# Finding a target minimum direct gap among crystals that contain antimony

We search 15 crystals that contain antimony for a minimum direct gap of 3.492 eV within 0.100 eV, running r2SCAN in the unnamed plane-wave code for one candidate after another.

Known values of volume per atom from earlier calculations are collected here for all candidates.

```
candidate,volume per atom (Å³)
LiWSbO6 (Imma),14.8
In4SbAsP2 (I-42m),28.6
Al3Ga3SbAs5 (P3m1),23.8
NaSbSe2 (R-3m),25.8
ZnAlSbTe (R3m),29.0
Ga2SbAs (P-4m2),25.7
NbSbO4 (P2_1/c),14.0
KNa2SbS4 (I-42m),25.1
SbNO (I2_12_12_1),20.0
Al3Sb2P (P3m1),26.3
Ga4SbP3 (Cm),22.2
La2BeSb2Se (P-6m2),36.4
AlIn4Sb5 (Cm),33.9
In4SbP3 (Cm),27.9
KLiNbSbO6 (R3),12.0
```

Previous results for crystals that contain antimony show volume per atom and minimum direct gap moving in opposite directions in most cases, with a larger volume per atom usually paired with a smaller minimum direct gap. This guides the selection.

Starting with Ga2SbAs, we obtain a minimum direct gap of 0.259 eV. The result is below the target. We move to a smaller volume per atom and try KLiNbSbO6 (12.0 Å³), which gives 3.427 eV. This crystal meets the target of 3.492 eV within tolerance, so the search stops.